# Setting the lattice parameter a of Zn2Cd3HgTe6 (P3m1) by variation of pressure

Calculations with PBE, performed in VASP 6.6.1, were used to establish at which pressure the lattice parameter a of Zn2Cd3HgTe6 (P3m1) came to 4.383 Å within a tolerance of 0.008 Å. Only the settings 0, 1.5, 3, 4.5 and 6 GPa were accessible to the calculations.

The search began at 0 GPa, where the result was 4.568 Å. The current value was too high, and because pressure usually shortens the lattice parameters, the search turned to the side this implied. At 3 GPa the result was 4.455 Å.

From a linear estimate based on the last two runs, the target was expected at about 4.9 GPa. The next run, at 4.5 GPa, gave 4.408 Å. The last two results, joined by a straight line, pointed to roughly 5.3 GPa. Since 6 GPa was the nearest available setting, the run was made there, giving 4.367 Å. The target of 4.383 Å lay between the results for the neighbouring settings 4.5 GPa and 6 GPa, but neither came within the tolerance. The closer of the two was 6 GPa, with 4.367 Å. A straight-line interpolation between the two results placed the target at about 5.4 GPa.

The runs were made in the order shown in the table below.

| pressure (GPa) | a (Å) |
|---|---|
| 0 | 4.568 |
| 3 | 4.455 |
| 4.5 | 4.408 |
| 6 | 4.367 |